There are 11 candidates, all point defects in crystals that contain antimony. The goal is a change in volume per atom of -1.1 %, with a tolerance of 0.1 %. Calculations use GFN1-xTB in tblite, one crystal at a time. The distance to the site's neighbours of every candidate is known from earlier calculations. It is listed below.

\begin{tabular}{lrrr}
\hline
candidate & crystal structure & defect & mean distance to neighbours (Å) \\
\hline
In4SbP3 & P-43m & As-doped, cell of 32 atoms & 2.645 \\
Ga6SbAs2P3 & P3m1 & S-doped, cell of 36 atoms & 2.540 \\
Al3Ga4SbAs6 & I-4m2 & 16.7\% C & 2.152 \\
Ga6SbAs5 & P3m1 & Cd-doped, cell of 36 atoms & 2.695 \\
Al5SbAs2P2 & R3m & Zn-doped, cell of 30 atoms & 2.542 \\
Al2Ga2SbAs3 & Amm2 & Cd-doped, cell of 48 atoms & 2.712 \\
Al2Ga3SbAs4 & R3m & Ge-doped, cell of 30 atoms & 2.518 \\
In4SbAsP2 & P-42m & Sn-doped, cell of 32 atoms & 2.763 \\
Al2Ga2SbP3 & R3m & As-doped, cell of 32 atoms & 2.419 \\
Al5GaSbAs3P2 & Cm & 10\% Zn & 2.652 \\
Al4SbAsP2 & R3m & Te-doped, cell of 32 atoms & 2.621 \\
\hline
\end{tabular}

For point defects in crystals that contain antimony, distance to the site's neighbours and change in volume per atom tend to rise together. Earlier results show a larger distance to the site's neighbours mostly paired with a larger change in volume per atom. This steers the choice.

The search starts with Al3Ga4SbAs6 with 16.7% C. The result is -7.5 %. Too low. Te-doped Al4SbAsP2, with a larger distance to the site's neighbours of 2.621 Å, comes next. It yields 0.8 %. A straight line through the last two results puts the target at a distance to the site's neighbours of about 2.514 Å. Of the remaining candidates, Ge-doped Al2Ga3SbAs4 comes nearest, at 2.518 Å. It gives 0.5 %. Too high. As-doped Al2Ga2SbP3, with a smaller distance to the site's neighbours of 2.419 Å, comes next. It yields -1.1 %. This is the crystal sought. The search ends after four runs.